# Adjustment of biaxial strain in the (0001) plane to reach a chosen density for ZrHfN2 (P-6m2)

The aim is to find the biaxial strain in the (0001) plane that brings the density of ZrHfN2 (P-6m2) to 11.165 g/cm³ within 0.020 g/cm³, using PBEsol calculations performed in ABINIT. The available runs are restricted to the settings -3, -2, -1 and 0 %.

The initial run is made at 0 % and gives 10.677 g/cm³.

It is known that stretching a crystal usually lowers its density. With the present value too low, the appropriate next setting is −1 %, and it gives 10.840 g/cm³.

The last two results, joined by a straight line, reach the target at roughly −3.0 %. At −3 %, the nearest available setting, the result is 11.162 g/cm³.

The result agrees with the target of 11.165 g/cm³ within the tolerance, so no further run is needed.